Search for the biaxial strain in the (001) plane that sets the volume per atom of BaPd2SbP (P4mm)

The aim is to find the biaxial strain in the (001) plane at which BaPd2SbP (P4mm) has a volume per atom of 23.60 Å³, within 0.01 Å³. The volume per atom is calculated with MACE-MPA-0 in MACE. The available settings are limited to -2, -1, 0, +1 and +2 %.

The search begins at -1 %, with a result of 23.57 Å³. So far the value is too low. The next setting, 0 %, is chosen on the side indicated by the fact that stretching a crystal usually gives it more volume, and it gives 23.60 Å³. This meets the target of 23.60 Å³ within the tolerance, and no further runs are needed.